### Target phonon-limited resistivity at 300 K among crystals of two elements

The aim is to find which of 8 crystals of two elements has a phonon-limited resistivity at 300 K of 18.94 μΩ cm, within 0.60 μΩ cm. The phonon-limited resistivity at 300 K is calculated with r2SCAN in the unnamed plane-wave code, one candidate at a time. Each candidate's Drude plasma energy, as obtained in earlier calculations, is given in the table.

| candidate | structure | Drude plasma energy (eV) |
|---|---|---|
| Pt3Re | I4/mmm | 5.96 |
| YRh | CsCl type | 4.52 |
| Co2P | antifluorite | 5.98 |
| BaAu2 | P6/mmm | 4.18 |
| ZrIr3 | Cu3Au type | 6.31 |
| NiRu2 | P-62m | 4.80 |
| Cu2Ag | I4/mmm | 8.72 |
| IrRu | P4/nmm | 9.65 |

Earlier results for crystals of two elements show that those with a higher Drude plasma energy mostly have a lower phonon-limited resistivity at 300 K, which guides the choice. The first candidate is ZrIr3, with a phonon-limited resistivity at 300 K of 9.30 μΩ cm. This is too low, so a crystal with a lower Drude plasma energy is next: BaAu2, at 4.18 eV. It gives 18.60 μΩ cm. With the target of 18.94 μΩ cm met within tolerance, this crystal ends the search. In total, two runs were made.